For Co2GeSeS2 (P2_1), we look for the biaxial strain in the (010) plane that brings the density to 6.58 g/cm³, allowing a deviation of 0.03 g/cm³, and we do so by running PBEsol calculations in GPAW. In answering this, we are restricted to the settings at which a run can be made, namely -2.4, -1.2, 0, +1.2 and +2.4 %.

Starting at -1.2 %, we obtain 6.71 g/cm³. To correct a value that is too high, we use the fact that stretching a crystal usually lowers its density. It points to 0 % as the next setting, for which we find 6.58 g/cm³. The result therefore lies close enough to the target of 6.58 g/cm³, and we stop after two runs.